### Tuning the band gap of BN (P6_3/mmc) by biaxial strain in the (0001) plane

At which biaxial strain in the (0001) plane does the band gap of BN (P6_3/mmc) equal 3.41 eV, within 0.01 eV? GFN1-xTB calculations in tblite are used to answer this. Runs are available at -0.75, 0, +0.75 and +1.5 % and at no intermediate or further settings.

The run at +0.75 % is the first and gives 3.28 eV. This is too low. Since one run does not show which direction to go, a second run is made at 0 %. It gives 3.35 eV. A linear estimate from the last two results gives about -0.64 %. The closest setting that can be used is -0.75 %, and it gives 3.42 eV. Since this is close enough to 3.41 eV, the search is complete.

The following table gives every run described above, in the order performed.

| strain (%) | band gap (eV) |
|---|---|
| 0.75 | 3.28 |
| 0 | 3.35 |
| -0.75 | 3.42 |